## The band gap of CaZn2O3 (P3m1) as a function of pressure

At what pressure would the band gap of CaZn2O3 (P3m1) reach 1.249 eV, within 0.004 eV? Calculations with PBEsol in VASP 6.6.1 were used to find out. Only a fixed set of settings was available for the simulations: 0, 3, 6 and 12 GPa.

Starting at 3 GPa, the calculation returned 1.196 eV.

The value was below the target, but one run gave no direction, so the next was made at 0 GPa, giving 1.170 eV.

Drawing a straight line through the two latest results suggested about 9.1 GPa. The nearest setting, 12 GPa, gave 1.251 eV.

This matched 1.249 eV closely enough, and the search was complete.